Which of 8 crystals that contain indium has a mean nearest-neighbour distance of 2.94 Å, within 0.03 Å? The mean nearest-neighbour distance is calculated with PBEsol in the unnamed code for one candidate at a time.

The mean atomic mass of each candidate is already known:

```
candidate,structure,mean atomic mass (u)
In3Au,Pm-3n,135
In3Ru,P4_2/mnm,111
AlGaInBP4,Pm,43
TaInO4,I4_1/amd,60
In4Ag3Bi,Pm,124
ScInN2,P4/mmm,47
In3Au,Pmm2,135
GaInTe5,I-4,118
```

Among crystals that contain indium, a higher mean atomic mass mostly goes with a larger mean nearest-neighbour distance, according to earlier results. The search uses this.

The search begins with TaInO4, which gives 2.00 Å. The value is too low. In3Au (Pm-3n), with a higher mean atomic mass of 135 u, comes next and gives 2.93 Å. This crystal satisfies the search for 2.94 Å. Total: two runs.